Setting the volume per atom of BN (P6_3/mmc) by adjusting the strain along [11-20] under uniaxial stress

Question: for which strain along [11-20] under uniaxial stress is the volume per atom of BN (P6_3/mmc) equal to 8.91 Å³, within 0.01 Å³? I settle it with calculations at the rev-vdW-DF2 level in Quantum ESPRESSO 7.5. Only the following settings can be computed: -1.5, -1, -0.5 and 0 %.

The first run, at 0 %, gives 8.94 Å³. The result is too high. I know that stretching a crystal usually gives it more volume, so the next setting is -1 %. It gives 8.87 Å³. I draw a straight line through the last two results. It meets the target near -0.43 %, so I run at -0.5 %, the closest setting, and get 8.91 Å³. The result lies within the tolerance, and I end the search.